**Thickness of a film with (11-20) faces as a control on the mean nearest-neighbour distance of TaAs (WC type)**

Calculations with PBEsol in Quantum ESPRESSO 7.5 serve to locate the thickness of a film with (11-20) faces at which TaAs (WC type) reaches a mean nearest-neighbour distance of 2.5781 Å, within 0.0010 Å. The available settings were limited to 6.8, 8.4, 10.1 and 11.8 Å.

Starting at 11.8 Å, the calculation gives 2.5847 Å. A value above the target came from the very first run, which used an extreme setting. Only the settings on the opposite side are left, and 10.1 Å is tried next, giving 2.5805 Å. The last step went the right way but not far enough, so the next run is at 8.4 Å, further on. It gives 2.5778 Å. This is within the tolerance, and the search ends after three runs.